At what biaxial strain in the (11-20) plane does the density of ScAl5N6 (R3) come to 3.24 g/cm³, within 0.01 g/cm³? Calculations with PET-OMAD-S in UPET answer this. The available settings are limited to 0, +1, +2 and +3 %.

The first run, at 0 %, gives 3.32 g/cm³.

Our current value is too high, and stretching a crystal usually lowers its density. The search therefore moves to +2 %, which gives 3.24 g/cm³. The result is close enough to the target, so we are done after two runs.